# Solution sheet: strain along [001] under uniaxial stress and the volume per atom of ZrHf2SnO8 (P1)

Task: find the strain along [001] under uniaxial stress at which ZrHf2SnO8 (P1) has a volume per atom of 12.10 Å³, within 0.01 Å³. The runs use PET-OMat-S in UPET. We can run the calculation at 0, +0.8, +1.6 and +2.4 % only.

First run: 0 %. Result: 11.96 Å³.

At this point the value is too low. The next setting follows from a known fact: stretching a crystal usually gives it more volume. So we take +1.6 %. This gives 12.05 Å³.

The last two runs give a straight line. It reaches the target at about +2.49 %. We run at +2.4 %, the nearest setting, and get 12.10 Å³.

The value lies within the tolerance, so we stop.